Target density of CrAgTeSe (R3m): search over the biaxial strain in the (0001) plane

We search for the biaxial strain in the (0001) plane that gives CrAgTeSe (R3m) a density of 6.79 g/cm³ within 0.02 g/cm³. The density is calculated with LDA in CP2K. Only the settings -1.5, 0, +1.5 and +3 % are available for calculation.

The first run, at 0 %, gives 6.92 g/cm³. The search has so far given a value that is too high. We used the fact that stretching a crystal usually lowers its density to choose the next setting. That setting is +3 %. The result is 6.67 g/cm³. Drawing a straight line through the last two runs gives about +1.6 %. At +1.5 %, the nearest available setting, the result is 6.79 g/cm³. The deviation from 6.79 g/cm³ is within the tolerance. In total, the search took three runs.